Which of 11 crystals of space group Cmm2 has an effective hole mass of 0.469 mₑ, within 0.050 mₑ? Candidates are calculated one at a time with PBE in the unnamed plane-wave code. From earlier runs, the band gap of each candidate is as follows.

| candidate | band gap (eV) |
|---|---|
| Zn3CdTe2Se2 | 0.65 |
| BaZrAg2Te4 | 1.29 |
| ZrAg2PbTe4 | 1.04 |
| Y2Al3In3N8 | 1.07 |
| HfSiGeSnO8 | 1.85 |
| SiGeSn2O8 | 1.19 |
| SrZrAg2Te4 | 1.05 |
| NbCu3Se2S2 | 1.45 |
| ZrTi2Pb3O9 | 2.22 |
| Cu2Ag2SO | 0.62 |
| NbAu3Se2S2 | 0.42 |

Within crystals of space group Cmm2, earlier results mostly pair a larger band gap with a larger effective hole mass. The selection follows this.

Starting with SiGeSn2O8, the result is 1.568 mₑ. The result lies above the target, so the search moves to a smaller band gap. NbAu3Se2S2, at 0.42 eV, gives 0.480 mₑ. This is the crystal we were looking for, so the search stops here.